Which biaxial strain in the (0001) plane gives LuRe6Sn6 (P6/mmm) the density of states near the Fermi level we want?

The task is to find the biaxial strain in the (0001) plane at which LuRe6Sn6 (P6/mmm) has a density of states near the Fermi level of 0.931 states/eV per atom, within 0.010 states/eV per atom, using PBEsol calculations in GPAW. The search is confined to -2.4, -1.2, 0, +1.2 and +2.4 %, as these are the only settings at which runs can be made.

Starting at 0 %, the calculation gives 0.803 states/eV per atom.
Too low, then. To learn which way the value moves, a second calculation at -1.2 % follows, and it yields 0.738 states/eV per atom.
The last two points, joined by a straight line, suggest about +2.4 %. Taking the nearest setting, +2.4 %, the result is 0.929 states/eV per atom.
With that, the target of 0.931 states/eV per atom is met within the tolerance after three runs.